Locating a wanted elastic constant C12 among crystals that contain gallium

This section searches 10 crystals that contain gallium for one whose elastic constant C12 is 42 GPa, within 4 GPa. Each candidate is calculated in turn with PBEsol in VASP.

The table below collects the formation energy of the candidates, as found in earlier calculations.

```
candidate          formation energy (eV/atom)
GaHgSbTe (R3m)                         -0.128
Al2GaPN2 (P3m1)                        -0.632
Sc2AlGaN4 (I-4)                        -1.322
GaAuHg2Te4 (I-4)                       -0.161
AlGa3In2N6 (P31m)                      -0.539
Al3Ga2As3P2 (R3m)                      -0.424
GaAlP2 (I-42d)                         -0.487
GaCu2 (I4/mmm)                         -0.091
Al3GaAg4O8 (R-3m)                      -1.874
AlGa2InSb4 (R3m)                       -0.087
```

Since earlier results for crystals that contain gallium show that those with a higher formation energy mostly have a lower elastic constant C12, the formation energy of each candidate offered a guide to where its elastic constant C12 would lie. The first candidate is GaHgSbTe, and its elastic constant C12 comes out as 29 GPa. With the value too low, a candidate with a lower formation energy follows. Al3Ga2As3P2, whose formation energy is -0.424 eV/atom, gives 47 GPa. With the value too high, a candidate with a higher formation energy follows. GaAuHg2Te4, whose formation energy is -0.161 eV/atom, gives 41 GPa. The crystal therefore meets the condition, and no further candidates need to be checked.